The question is which thickness of a film with (100) faces brings the surface energy of NbAs2 (C2/m) to 1.671 J/m², within 0.002 J/m². Calculations with PBEsol in GPAW 26.7.0 answer it. The set of possible settings is limited to 4.1, 8.1, 12.2 and 16.3 Å.

At 4.1 Å, the first result is 1.272 J/m².
The first setting lay at the edge of the range. The resulting value was too low. The search could only continue in one direction. It continued with 12.2 Å. The value there is 1.665 J/m².
The last step helped but fell short. At 16.3 Å, further along, the result is 1.671 J/m².
This is within the tolerance. The search ends.